At which strain along [11-20] under uniaxial stress does the band gap of LiNbO3 (R3c) reach 3.32 eV, within 0.01 eV? We answer this with LDA calculations in VASP 6.6.1. These calculations start from structures relaxed with PBE. Only the settings 0, +0.8, +1.6 and +2.4 % are available for runs.

A first run at 0 % returns 3.41 eV. The first result, taken at an end of the range, was too high. This leaves only one direction open. Running with +1.6 % gives 3.36 eV.

The last two runs define a line that meets the target near +2.88 %. Running at +2.4 %, the nearest setting, gives 3.32 eV. The value is close enough to the target, so the search ends after three runs.